The density of ZrHf2CN2 (C2) is to be brought to 11.117 g/cm³, with a tolerance of 0.040 g/cm³, by varying the biaxial strain in the (001) plane. All values are obtained from PBE calculations in VASP. The settings at which a calculation may be performed are restricted to -2.4, -1.2, 0, +1.2 and +2.4 %.

First, the calculation is carried out at +2.4 %. The result is 10.786 g/cm³.
The next setting is fixed by the observation that stretching a crystal usually lowers its density. As the present value is too low, the run is made at +1.2 %. It gives 10.960 g/cm³.
A straight-line estimate from the last two runs gives approximately +0.1 %. The nearest possible setting, 0 %, is taken, and a value of 11.140 g/cm³ results.
This is within the tolerance, and the search is ended.